### Finding the share of Zn replaced by Mg that gives ZnO (rock salt) a target mean nearest-neighbour distance

At which share of Zn replaced by Mg does the mean nearest-neighbour distance of ZnO (rock salt) come to 2.1182 Å, within 0.0010 Å? Calculations with PBEsol in Quantum ESPRESSO 7.5 answer this. Results are available for 0, 25, 50, 75 and 100 %, and nowhere in between.

First, at 100 %: 2.1068 Å.

Starting from an end of the range produced a value that was too low, so all remaining candidates lie on one side. Next in line is 50 %, with a result of 2.1182 Å.

With the target of 2.1182 Å met within the tolerance, the search ends.